Which of 8 crystals that contain aluminium has a band gap of 1.27 eV, within 0.20 eV? Candidates are calculated one at a time with HSE06@PBE in GPAW. Crystal structures come from a prior relaxation with PBE.

The mean atomic mass of each candidate is already known:

```
candidate     structure  mean atomic mass (u)
Al2Ga3Sb2As3       Imm2                    73
Y2Al2GaInN6          P1                    42
LaYAl2O6            R32                    38
K2NaAlP2           Ibam                    32
Y3AlO6               R3                    39
Al2InAs3           Imm2                    66
Al2GaIn5N8           Pm                    51
MgHfAl2O6           R32                    35
```

Among crystals that contain aluminium, earlier results show that a higher mean atomic mass mostly goes with a smaller band gap. This guides the choice of candidates.

1. The search starts with MgHfAl2O6, whose band gap comes out as 5.55 eV.
2. Since the value is too high, the next candidate is Al2InAs3, whose mean atomic mass is higher (66 u). Result: 1.57 eV.
3. To lower the result, Al2Ga3Sb2As3 is tried, with a higher mean atomic mass of 73 u. It gives 0.99 eV.

After three runs, the search stops with no crystal found. The results and the guiding rule place the required mean atomic mass between 66 u and 73 u. None of the remaining candidates lies there, and the nearest value obtained is 0.99 eV, for Al2Ga3Sb2As3.